# Tuning the mean nearest-neighbour distance of Nb6WC2N5 (P3m1) through the biaxial strain in the (0001) plane

This section searches for the biaxial strain in the (0001) plane at which Nb6WC2N5 (P3m1) has a mean nearest-neighbour distance of 2.2011 Å, within 0.0008 Å. The runs use PBEsol in VASP. At present, the runs are limited to 0, +0.5, +1 and +1.5 %.

A first calculation at +1 % yields 2.2060 Å.
So far the result is too high, and stretching a crystal usually moves its atoms apart. This points to 0 % as the next setting. It gives 2.1960 Å.
By a linear estimate from the last two runs, the target lies at about +0.51 %. Running at +0.5 %, the nearest available setting, gives 2.2010 Å.
That is within the tolerance. The setting sought is +0.5 %, with 2.2010 Å, found after three runs.